**Solution: choosing one of the crystals of space group Pmmm by its mean nearest-neighbour distance**

I search 15 crystals of space group Pmmm for a mean nearest-neighbour distance of 1.8055 Å, allowing 0.0400 Å. One candidate at a time, I compute the mean nearest-neighbour distance with PET-OMat-S in UPET 0.3.1. Below is the mean atomic mass of every candidate, known before the search.

```
candidate    mean atomic mass (u)
PbSnS2                       97.5
Mn2Ni5Pd                     63.7
TaCoSi2                      74.0
GaInNi4Sn2                   82.1
Cr3GaB4                      33.6
PtIrWMo                     166.8
RhIr                        147.6
TiCu2Mo                      67.7
Si3GeO8                      23.7
Cs2Ge2I3Br3                 103.1
Zn6Ni5Au                     73.6
LiCdAu2Pt4                  161.7
FeCoNiPt                     92.1
VCr3N4                       32.9
Co3PdSi8                     42.3
```

Among crystals of space group Pmmm, a higher mean atomic mass has mostly gone with a larger mean nearest-neighbour distance in earlier results, and this guides my choice.

1. For PbSnS2, my first candidate, I obtain 2.9387 Å.
2. Too high. I move to a lower mean atomic mass and choose Si3GeO8 (23.7 u), which gives 1.7972 Å.

The result is within the tolerance, so this is the crystal I wanted.